Target: a band gap of 5.43 eV (within 0.01 eV) for CaH12Br2O6 (P321). The strain along [0001] under uniaxial stress is varied and each setting is calculated with HSE06@PBE in GPAW. Structures used here come from an earlier relaxation with PBEsol. The answer is limited to the computed settings, which are -1, -0.5, 0, +0.5 and +1 %.

The first run, at -0.5 %, gives 5.45 eV.

Above target, direction unknown: a run at -1 % gives 5.43 eV.

This value is close enough to 5.43 eV, so no further runs are needed. Total: two runs.